## Determination of the strain along [100] under uniaxial stress that yields a target band gap in AlGaInN3 (Cm)

Using CP2K at the LDA level, we search for the strain along [100] under uniaxial stress at which the band gap of AlGaInN3 (Cm) equals 1.105 eV within 0.010 eV. All calculations were performed on structures previously relaxed at the PBE level. The available runs are restricted to settings of -2.4, -1.2, 0, +1.2 and +2.4 %.

We begin at 0 %, which gives 1.247 eV. This value is too high, and since a single run does not indicate the direction of change, a second run is made at -2.4 %. It gives 1.377 eV. A linear estimate from the last two runs gives about +2.6 %. The nearest setting that can be used is +2.4 %, yielding 1.103 eV. This value lies within the tolerance, and the search therefore ends after three runs.

A summary of all runs, arranged in the order in which they were made, is provided below.

| strain (%) | band gap (eV) |
|---|---|
| 0 | 1.247 |
| -2.4 | 1.377 |
| 2.4 | 1.103 |